This search looks for the pressure that gives PtPb4 (P4/nbm) a mean nearest-neighbour distance of 2.849 Å, with a tolerance of 0.003 Å. All runs use PBEsol in VASP 6.6.1. Runs are available only at 0, 1.5, 3, 4.5 and 6 GPa.

The run at 0 GPa comes first and gives 2.902 Å. It is known that pressure usually brings the atoms closer together. The value so far being too high, 3 GPa was chosen next and gave 2.873 Å. By a straight line through the two latest values, the target lies at about 5.5 GPa. At 6 GPa, the nearest setting, the result is 2.848 Å. This lies within the tolerance of the target, so the search ends.

The complete sequence of runs is given in the following table.

| pressure (GPa) | mean nearest-neighbour distance (Å) |
|---|---|
| 0 | 2.902 |
| 3 | 2.873 |
| 6 | 2.848 |